Finding the strain along [0001] under uniaxial stress that gives Zn2SeS (P3m1) a chosen volume per atom

Using Stillinger-Weber in LAMMPS 22 Jul 2025, we look for the strain along [0001] under uniaxial stress that brings the volume per atom of Zn2SeS (P3m1) to 21.25 Å³, with a tolerance of 0.01 Å³. The available settings are limited to -1, -0.5, 0, +0.5 and +1 %.

We start at -1 % and get 21.21 Å³. Our current value is too low, and stretching a crystal usually gives it more volume. The search therefore moves to -0.5 %, which gives 21.25 Å³. The result is close enough to the target, so we are done after two runs.